### Finding a crystal with a set volume per atom among crystals of space group Cm

For 11 crystals of space group Cm, PBEsol calculations in VASP determine the volume per atom one crystal at a time until one matches 13.7 Å³ within 0.8 Å³.

We already know the mean atomic mass of every candidate, as the following table shows.

| candidate | mean atomic mass (u) |
|---|---|
| AlInAsP | 61.9 |
| SnPb | 163.0 |
| Mg2Zn5O7 | 34.8 |
| Ge2Sb2Te3SeS | 98.1 |
| MnHgSeS | 91.6 |
| Ga3In3SbAs2P3 | 76.5 |
| HfIn2SiO7 | 49.8 |
| Sn2Pb3Se4S | 120.7 |
| K4AgAuSbP | 76.7 |
| Si7GeC8 | 22.8 |
| YSc2Ga3N6 | 39.3 |

Earlier results for crystals of space group Cm show that those with a higher mean atomic mass mostly have a larger volume per atom. This guides the choice among the candidates. We start with Ge2Sb2Te3SeS, whose volume per atom comes out as 28.1 Å³. Too high, so we choose Mg2Zn5O7, whose mean atomic mass is lower at 34.8 u. Its result is 11.8 Å³. The last two results, joined by a straight line, point to a mean atomic mass of about 42.2 u. Of the candidates left, YSc2Ga3N6 lies closest with 39.3 u. It gives 11.1 Å³. Contrary to the rule of thumb, YSc2Ga3N6 moves the result away from the target, so the mean atomic mass does not tell the whole story. To raise the value, the next candidate is HfIn2SiO7, with a higher mean atomic mass of 49.8 u. It gives 13.5 Å³. This crystal meets the target, and the search ends.